This brief records a search for the biaxial strain in the (0001) plane that brings the band gap of MgCdSn2O6 (R3) to 2.695 eV, to within 0.020 eV, using HSE06@PBE as implemented in GPAW. Prior to these calculations, all structures were relaxed using PBE. The admissible settings are limited to 0, +1, +2 and +3 %.

At +1 %, the initial calculation yields 2.985 eV.

This is too high. As a single run does not show which direction to take, a second run is made at 0 %. It gives 3.108 eV.

The straight line through the previous two results meets the target at about +3.4 %. Taking the nearest available setting, +3 %, the value obtained is 2.700 eV.

This lies within the tolerance, and the search ends here.